Al2GaInN4 (P3m1): which strain along [0001] under uniaxial stress gives a density of 5.122 g/cm³, to within 0.004 g/cm³? Calculations with PET-MAD-S 1.6 in UPET should answer this. Only 0, +1, +2 and +3 % can be run, and nothing else is available.

First run at 0 %: 5.149 g/cm³. The result is too high, and stretching a crystal usually lowers its density. Moved to +1 % accordingly, which gives 5.120 g/cm³. This is close enough to 5.122 g/cm³, so the search ends here, after two runs.